Of 11 crystals of space group Pmm2, one with a maximum zone-centre phonon frequency without LO shift of 140.49 cm⁻¹, within 20.00 cm⁻¹, is sought. Each candidate is calculated in turn with PET-MAD-S 1.6 in UPET. Values of volume per atom from earlier calculations are as follows.

| candidate | volume per atom (Å³) |
|---|---|
| TaW3Si3Ge | 15.0 |
| HfTi2NbSi4 | 15.7 |
| ZrHf2TiN4 | 11.3 |
| GaIn3Sb3P | 30.9 |
| CuAg5Sb2 | 18.7 |
| Sc2AlGaN4 | 11.8 |
| KCuAgI3 | 33.6 |
| AlGa3In2Sb6 | 31.0 |
| AlGaBiSb | 30.7 |
| AlGa3SbAs3 | 24.2 |
| AlInAsN | 18.3 |

In earlier results for crystals of space group Pmm2, the maximum zone-centre phonon frequency without LO shift is mostly lower where the volume per atom is larger. This is used to select among the candidates. First candidate: Sc2AlGaN4, with a maximum zone-centre phonon frequency without LO shift of 683.45 cm⁻¹. The result exceeds the target. Next: KCuAgI3, whose volume per atom is larger (33.6 Å³). Result: 136.98 cm⁻¹. This meets the target of 140.49 cm⁻¹, so the search ends with this crystal.